Finding the biaxial strain in the (001) plane that gives MgAl4CdO8 (F-43m) the wanted in-plane stress

The question here is at which biaxial strain in the (001) plane the in-plane stress of MgAl4CdO8 (F-43m) reaches -6.5 GPa, within 0.6 GPa. I answer it with calculations using PBE in VASP 6.6.1. For reference, the settings that can be run are -3, -1.5, +1.5 and +3 %. Values in between cannot be computed directly.

Starting at +3 %, the calculation gives 5.7 GPa. The value so far is too high. Since more stretching needs more tensile stress, the next run moves to -1.5 %, which gives -3.2 GPa. The straight line through the two latest points crosses the target at roughly -3.2 %. At -3 %, the nearest setting, the value is -6.7 GPa. The result is within the tolerance, so no further runs are needed. The search took three runs in total.